At which share of P replaced by As does the lattice parameter c of AlP (wurtzite) come to 6.58 Å, within 0.01 Å? We determine this with SevenNet-l3i5 in SevenNet. Calculations are possible at 0, 16.7, 66.7, 83.3 and 100 % and at no intermediate or further settings.

The first run, at 0 %, gives 6.37 Å. A first result below the target at the outermost setting leaves only one direction open. The search therefore turns to 16.7 % and finds 6.41 Å. A straight line through the two latest results crosses the target near 88 %. We therefore calculate at 83.3 %, the nearest setting, and get 6.58 Å. With this value inside the tolerance, no further run is needed.

The runs described so far appear in the following table in the order of their completion.

| share replaced (%) | c (Å) |
|---|---|
| 0 | 6.37 |
| 16.7 | 6.41 |
| 83.3 | 6.58 |